# Selection of crystals of four elements by effective electron mass

Among 10 crystals of four elements, one is sought whose effective electron mass lies within 0.01 mₑ of 0.19 mₑ. Candidates are calculated one after the other, using PBE+D3(BJ) in SIESTA. Before these calculations, each structure had been relaxed with PBEsol. Below is the band gap for every candidate. These values were calculated earlier.

```
candidate           band gap (eV)
SiGe4SnN8 (Pm)               1.94
SiGeSnN4 (Pm)                1.81
Ca2Mg2OF6 (Pmmn)             4.77
AlInCu2O4 (P-3m1)            0.75
Mg2SiGeO6 (Cc)               3.58
InGaZnO4 (R3m)               1.35
Al2GaIn2P5 (Cm)              1.23
La2AlGaO6 (P4/mbm)           3.54
Al2GaInO6 (Pm)               2.01
Al4GaInN6 (Cm)               2.26
```

Among crystals of four elements, those with a larger band gap mostly have a larger effective electron mass. The search uses this as a guide.

The first candidate is Mg2SiGeO6. Its effective electron mass comes out at 0.43 mₑ. The result is above the target. The next candidate should have a smaller band gap. InGaZnO4, at 1.35 eV, gives 0.19 mₑ. The crystal meets the target. No further candidates are needed.